## Dependence of the density of BaInP (I4_1md) on pressure

The pressure at which BaInP (I4_1md) attains a density of 5.770 g/cm³, within 0.030 g/cm³, is sought through calculations with PBEsol in Quantum ESPRESSO 7.5. The runs are restricted to 0, 1.5, 3 and 4.5 GPa.

At 0 GPa the result is 5.410 g/cm³. The value so far is too low. Since pressure raises the density, the next run uses 1.5 GPa, which gives 5.601 g/cm³.

A straight line through the last two runs reaches the target at about 2.8 GPa, and the nearest available setting, 3 GPa, gives 5.779 g/cm³. The result matches the target of 5.770 g/cm³ within the tolerance, so the search ends after three runs.